# Setting the band gap of ZnSiN2 (R-3m) by means of the pressure

The question here is at which pressure the band gap of ZnSiN2 (R-3m) reaches 3.81 eV, within 0.01 eV. I answered it with HSE06@PBE calculations in GPAW. Before these calculations, I relaxed the crystal structures with PBEsol. Only a fixed set of settings could be run, namely 0, 2, 4, 6 and 8 GPa.

The starting point was 0 GPa, where the value came out as 3.64 eV. At the extreme setting used first, the result came out too low. This left settings on one side only, and the following run, at 4 GPa, gave 3.76 eV.

A linear estimate from the last two results puts the target near 5.7 GPa. I used the closest available setting, 6 GPa, which gave 3.81 eV. With this value inside the tolerance, I ended the search, having made three runs.